The task is to determine at which biaxial strain in the (001) plane the volume per atom of CsPd2F5 (Imma) comes to 18.643 Å³ within 0.020 Å³. Each run is a PBE calculation in Quantum ESPRESSO 7.5. In this exercise the calculations can be carried out only at the settings 0, +0.75, +1.5 and +2.25 %, so the answer must be chosen from among these values.

The first run, at 0 %, gives 18.362 Å³. At this stage the value is too low. It is known that stretching a crystal usually gives it more volume, and so the setting +0.75 % should bring the value closer to the target. The run gives 18.502 Å³. A linear estimate from the last two points puts the target at roughly +1.51 %, so the next run is at +1.5 %, the nearest setting we can use. It yields 18.637 Å³. That is close enough to 18.643 Å³ to meet the tolerance, and the search is therefore finished.

To close the exercise, the table below summarizes each run in the sequence in which it was made.

| strain (%) | volume per atom (Å³) |
|---|---|
| 0 | 18.362 |
| 0.75 | 18.502 |
| 1.5 | 18.637 |